Selecting from crystals of space group Fd-3m by longitudinal speed of sound

Which of 12 crystals of space group Fd-3m has a longitudinal speed of sound of 6.4 km/s? A deviation of up to 0.1 km/s is accepted. The longitudinal speed of sound is computed with MACE-MPA-0 in MACE, for one crystal after another. The mean atomic mass of every candidate is already known and is listed below.

```
candidate  mean atomic mass (u)
Lu2Hf2O7                  74.45
RbOs2Se6                 104.42
Lu2Sn2O7                  63.58
Lu2Zr2O7                  58.58
Cd2Sb2O7                  52.76
KTe2O6                    43.37
Co3Se4                    70.38
Sn2As2O7                  45.39
Co3Te4                    98.17
Zr3N4                     47.10
AuO2                      76.32
Lu2Ti2O7                  50.70
```

In earlier results for crystals of space group Fd-3m, the mean atomic mass and the longitudinal speed of sound mostly move in opposite directions. Candidates with a higher mean atomic mass are therefore expected to have a lower longitudinal speed of sound. This guides the choice.

The search begins with Co3Te4, which gives a longitudinal speed of sound of 4.4 km/s. The result lies below the target. The search moves to a lower mean atomic mass. The next candidate is Lu2Sn2O7, with 63.58 u. It yields 6.4 km/s. The target of 6.4 km/s is met by this crystal. The search stops after two runs.